From a set of 10 crystals of space group C2/m, a crystal with a maximum zone-centre phonon frequency without LO shift of 716.7 cm⁻¹, allowing a deviation of 30.0 cm⁻¹, is to be found. Each candidate is calculated individually in MACE 0.3.16 at the MACE-MPA-0 level.

For each candidate, the mean nearest-neighbour distance obtained in earlier calculations is shown below.

```
candidate,mean nearest-neighbour distance (Å)
Hf4Al6AgAu,2.781
HfNb,2.856
Ga2In2SiO8,1.867
Hf3WO8,2.083
MnAl2B6,1.901
TaW5N6,2.176
TaNb4N5,2.170
Na6CdSn2,3.073
YInCu2O4,1.948
ZrHfGe2O8,1.956
```

For crystals of space group C2/m, it is known from earlier results that a larger mean nearest-neighbour distance is mostly accompanied by a lower maximum zone-centre phonon frequency without LO shift. This trend is used to select the next candidate. For HfNb, the first candidate, the calculated maximum zone-centre phonon frequency without LO shift is 159.0 cm⁻¹. The last result falls short of the target. A candidate with a smaller mean nearest-neighbour distance is therefore calculated: Ga2In2SiO8 (1.867 Å), which yields 835.1 cm⁻¹. From the last two results, a linear estimate points to a mean nearest-neighbour distance of roughly 2.040 Å. Among those left, Hf3WO8 is closest with 2.083 Å. It returns 706.2 cm⁻¹. This crystal is therefore accepted as the one looked for, and the search is concluded.